Task: among 13 crystals that contain antimony, find one with an effective electron mass of 0.20 mₑ to within 0.02 mₑ. Candidates are calculated one after another with PBE in ABINIT 10.8.3. The table below gives the band gap of each candidate, taken from earlier calculations.

```json
[
  {"candidate": "AgSbS2", "structure": "C2/c", "band gap (eV)": 1.3},
  {"candidate": "SbF3", "structure": "Fm-3m", "band gap (eV)": 3.4},
  {"candidate": "K5AuSb2", "structure": "R-3m", "band gap (eV)": 0.8},
  {"candidate": "Li2ScSbS4", "structure": "C2/m", "band gap (eV)": 1.2},
  {"candidate": "Na2BiSbO4", "structure": "C2", "band gap (eV)": 1.2},
  {"candidate": "NaSbO2", "structure": "C2/c", "band gap (eV)": 1.5},
  {"candidate": "AuSbS2", "structure": "C2/c", "band gap (eV)": 1.4},
  {"candidate": "Cs3Sb", "structure": "Fm-3m", "band gap (eV)": 0.6},
  {"candidate": "Li3Sb", "structure": "P6_3/mmc", "band gap (eV)": 0.5},
  {"candidate": "B6Sb", "structure": "R-3m", "band gap (eV)": 2.0},
  {"candidate": "Al3Ga2Sb2As2P", "structure": "Cm", "band gap (eV)": 0.3},
  {"candidate": "Na3Li3Sb2", "structure": "P3m1", "band gap (eV)": 0.9},
  {"candidate": "PbSbAsO6", "structure": "P312", "band gap (eV)": 2.0}
]
```

Earlier results for crystals that contain antimony show that those with a larger band gap mostly have a larger effective electron mass, which helps pick the next candidate.

1. First candidate: Na2BiSbO4, with an effective electron mass of 0.44 mₑ.
2. Too high, so we chose Al3Ga2Sb2As2P, with a smaller band gap of 0.3 eV. It gives 0.07 mₑ.
3. The linear estimate points to a band gap of about 0.6 eV. Closest among the rest is Cs3Sb, with 0.6 eV. Result: 0.15 mₑ.
4. Drawing a straight line through the two latest points suggests a band gap near 0.8 eV. So next is K5AuSb2 (0.8 eV): 0.19 mₑ.

This one fits 0.20 mₑ within the tolerance, so the search ends here after four runs.